The maximum zone-centre phonon frequency without LO shift of crystals that contain silicon and the search for a given value

I searched 10 crystals that contain silicon for a maximum zone-centre phonon frequency without LO shift of 870.7 cm⁻¹, allowing 20.0 cm⁻¹. The calculations were made with PET-OMAD-S in UPET, one candidate after another.

The mean atomic mass is already known for every candidate and is listed below:

```
candidate,mean atomic mass (u)
WMoSi2Ge2 (Cm),80.20
Si3Ge9Sn4 (P3m1),75.80
ZrTi3Si4 (Pmmm),43.40
ZrHfSi4N8 (Pm),35.29
GaCu2Si2B (P-6m2),43.97
Si5Ge (P3m1),35.51
Si3GeSn2 (P3m1),65.72
Si4GePbN8 (R3m),36.02
HfV2Si3 (Cmmm),60.77
Mg2SiGeSe6 (R3),62.32
```

The search was guided by a trend seen in earlier results for crystals that contain silicon, namely that a higher mean atomic mass mostly comes with a lower maximum zone-centre phonon frequency without LO shift. I began with HfV2Si3, whose maximum zone-centre phonon frequency without LO shift came out as 402.7 cm⁻¹. To bring the value up, the next crystal needed a lower mean atomic mass. I took ZrHfSi4N8, with 35.29 u, and the result was 1003.7 cm⁻¹. On a straight line through the two latest results, the target corresponds to a mean atomic mass of about 40.93 u. Among the remaining crystals, ZrTi3Si4 is closest at 43.40 u. It gave 374.3 cm⁻¹. From a linear estimate through the last two results, a mean atomic mass of about 37.00 u would be needed. The nearest candidate left was Si4GePbN8, at 36.02 u, giving 858.4 cm⁻¹. That result identifies the crystal I was looking for, and no further candidates were examined.